The candidates are 9 crystals of space group Cmcm that contain oxygen. The goal is a band gap of 2.728 eV, within 0.100 eV. We calculate the band gap of one candidate after another, with LDA in VASP. The structures come from an earlier relaxation with PBE.

Known values of the mean atomic mass for all candidates:

```
candidate	mean atomic mass (u)
SrRuO3	47
BaNiSeO	73
MgSeO4	28
MgTi2O5	25
MgCr2O4	27
SrPbO3	69
BaCdSeO	86
BaCoSeO	73
CaIrO3	56
```

We choose by mean atomic mass. For crystals of space group Cmcm that contain oxygen, a higher mean atomic mass has mostly gone with a smaller band gap.

MgCr2O4 is calculated first. Its band gap is 1.050 eV. That is too low. So a crystal with a lower mean atomic mass is next: MgTi2O5, with 25 u. It gives 2.701 eV. So this is the crystal we wanted. It meets 2.728 eV.